The target is a lattice parameter a of 6.4203 Å for In2Au (antifluorite), within 0.0050 Å. The setting to vary is the pressure. Each run uses PBEsol in Quantum ESPRESSO. We can run the calculation at 0, 1, 2, 3 and 4 GPa only.

First run: 0 GPa. Result: 6.5234 Å.

The result is too high. Recall that pressure usually shortens the lattice parameters. We therefore try 1 GPa and get 6.4960 Å.

Draw a straight line through the last two results. It meets the target near 3.8 GPa. So the next run is at 4 GPa, which gives 6.4220 Å.

This is within the tolerance of the target value. We stop here after three runs.